# Screening crystals of space group I-4 for a target maximum zone-centre phonon frequency without LO shift

To find a crystal among 11 crystals of space group I-4 with a maximum zone-centre phonon frequency without LO shift of 162.8 cm⁻¹, within 7.0 cm⁻¹, the candidates were calculated one by one with PET-OMAD-S, using UPET.

Each candidate's mean atomic mass was available in advance and is shown in the table below.

```
candidate   mean atomic mass (u)
Mg2VGaP4                      37
ZnAg2SnS4                     66
GeSnSe4                       85
Ag2SnPbTe4                   132
MgAg2SnS4                     61
Al2CdS4                       42
AlGaAu2Se4                   101
MoSnSe4                       88
Al2CdTe4                      97
Al2CdSe4                      69
Na2CuPS4                      34
```

In selecting candidates, I relied on the trend found earlier for crystals of space group I-4: those with a higher mean atomic mass mostly showed a lower maximum zone-centre phonon frequency without LO shift.

1. The calculation for AlGaAu2Se4, the first candidate, gave 327.9 cm⁻¹.
2. As the result lay above the target, Ag2SnPbTe4 was taken next for its higher mean atomic mass of 132 u, and it gave 165.9 cm⁻¹.

The search therefore ended with this crystal, which came within the tolerance of the target.